Here is our question. At which pressure does the mean nearest-neighbour distance of V2AlC (P6_3/mmc) reach 2.150 Å, within 0.002 Å? We answer it with PBEsol calculations in the unnamed plane-wave code. Only the following settings can be chosen for a run: 0, 3, 6, 9 and 12 GPa.

The first run is at 0 GPa. It gives 2.177 Å. The current value is too high. Here the physics helps, since pressure usually brings the atoms closer together. The next setting is therefore 3 GPa. It gives 2.167 Å.

A straight line through the two latest points crosses the target at roughly 8.1 GPa. So we go to 9 GPa, the nearest setting. This gives 2.149 Å. That is what we wanted. The target of 2.150 Å is reached within the tolerance, and the search ends after three runs.

The next table repeats each run from the steps above. The rows follow the order of the runs.

| pressure (GPa) | mean nearest-neighbour distance (Å) |
|---|---|
| 0 | 2.177 |
| 3 | 2.167 |
| 9 | 2.149 |